# Search over biaxial strain in the (001) plane for a chosen density of Sc4AlN5 (Immm)

I want to know at which biaxial strain in the (001) plane the density of Sc4AlN5 (Immm) reaches 4.013 g/cm³, within 0.010 g/cm³. I answer this with PBEsol calculations in VASP 6.6.1. The available runs cover 0, +1.5, +3 and +4.5 % and nothing in between.

I start at 0 % and get 4.306 g/cm³.

With the value too high, I used what is known from physics: stretching a crystal usually lowers its density. That pointed me to +1.5 %, and the run gave 4.207 g/cm³.

A linear estimate gives about +4.4 %. The nearest available setting is +4.5 %, and there the value is 4.012 g/cm³.

This result meets the target within the tolerance, and three runs were enough.

The table below gives every run, in the order in which I ran them.

```
strain (%)	density (g/cm³)
0	4.306
1.5	4.207
4.5	4.012
```